We now ask which of 9 crystals of two elements has a band gap of 5.60 eV, within 0.20 eV. The band gap is calculated with G0W0@HSE06 in VASP, one candidate at a time. All structures had first been relaxed with r2SCAN+D3(BJ), and the calculations were then done on those structures. We already know the mean atomic mass of each crystal, and the table gives these values.

```
candidate	mean atomic mass (u)
SnSe2 (CdI2 type)	92.2
PtS2 (CdI2 type)	86.4
ZrS2 (CdI2 type)	51.8
MoSe2 (P6_3/mmc)	84.6
Se2C (rutile)	56.7
SeO2 (Aea2)	37.0
SO2 (Aea2)	21.4
CS2 (rutile)	25.4
Te2C (rutile)	89.1
```

The choice is guided by what earlier results show for crystals of two elements. Within this group, a higher mean atomic mass mostly comes with a smaller band gap. The calculation for PtS2 comes first and gives 1.52 eV. This is too low, so we turn to a crystal with a lower mean atomic mass: CS2, whose mean atomic mass is 25.4 u. It gives 5.70 eV. This crystal is the one we were looking for, so the search ends here.